Among 10 crystals of four elements, the one with a formation energy of −2.2621 eV/atom, within 0.0900 eV/atom, was sought by calculating one candidate after another with r2SCAN in VASP.

Known values of the mean atomic mass for all candidates are collected in the following table.

```
candidate    structure  mean atomic mass (u)
Sc2AlIn3N6        Amm2                 45.45
TaVSi2As2         P4mm                 72.98
Sr2CuWO6         Fm-3m                 51.86
HfFe2PbO6          R32                 59.34
Co3NiSi3Ge          R3                 49.05
Li2NbSbO6         P4/m                 32.45
NaLiBi2Te4       I-4m2                119.79
Mg2Ge2SbAs3         C2                 67.55
K3TaV2O9        P4/mmm                 36.27
MgAg2GeSe4       I-42m                 78.57
```

The choice of candidates was guided by a trend seen earlier for crystals of four elements: where the mean atomic mass is higher, the formation energy is mostly higher as well.

TaVSi2As2 is taken first, and its formation energy comes to −0.4944 eV/atom. To bring the value down, the search moves to a lower mean atomic mass and takes Li2NbSbO6 (32.45 u), which gives −2.2548 eV/atom. That matches −2.2621 eV/atom within the tolerance, so this crystal is the one being looked for.